The task is to find the share of P replaced by As at which TaP (I4_1md) has a maximum zone-centre vibration frequency of 423 cm⁻¹, within 2 cm⁻¹. The runs use PBEsol in VASP. The setting must be one of 0, 25, 50, 75 and 100 %, as no other runs are possible.

To begin, 75 % is tried, giving 365 cm⁻¹. One run cannot tell which way raises the value, so the next is at 50 %. It gives 389 cm⁻¹.

The straight line through the last two points meets the target near 15 %. Next, then, is 25 %, with 417 cm⁻¹. Further in the same direction, at 0 %, the result is 422 cm⁻¹. With 422 cm⁻¹ at 0 %, the target of 423 cm⁻¹ is met after four runs.